The question here concerns MoSe2 (P6_3/mmc): for what biaxial strain in the (0001) plane is its in-plane stress equal to 1.616 GPa, within 0.300 GPa? I address it with PBE+D3(BJ), as implemented in GPAW 26.7.0. The available data are limited to the settings -1.5, -0.75, +0.75 and +1.5 %.

A first calculation at +1.5 % yields 3.196 GPa.

It is known that more stretching needs more tensile stress. With the current value too high, this points me towards -0.75 %, where the result is -1.640 GPa.

A straight line through the last two runs reaches the target at about +0.76 %. The nearest available setting is +0.75 %, and there I obtain 1.671 GPa.

The result falls within the tolerance, and three runs were enough to reach it.

The following table gathers the runs described above in the order in which they were made.

| strain (%) | in-plane stress (GPa) |
|---|---|
| 1.5 | 3.196 |
| -0.75 | -1.640 |
| 0.75 | 1.671 |